In this part I wanted to find out at which strain along [110] under uniaxial stress the minimum direct gap of GaIn3P4 (P-43m) reaches 0.527 eV, within 0.004 eV. To answer this I ran calculations with PBE in ABINIT 10.8.3. The settings available to me were -3, -2, -1 and 0 %, and no others.

I started at 0 % and got 0.610 eV. I began with the extreme setting, but the value it gave was too high. All remaining settings lay on one side of it. With -2 % I obtained 0.563 eV. A linear estimate from the last two runs put the target at about -3.5 %. I could not use that value exactly, so I ran -3 % instead and obtained 0.527 eV. Since this lies within the tolerance, I took it as the final result and stopped.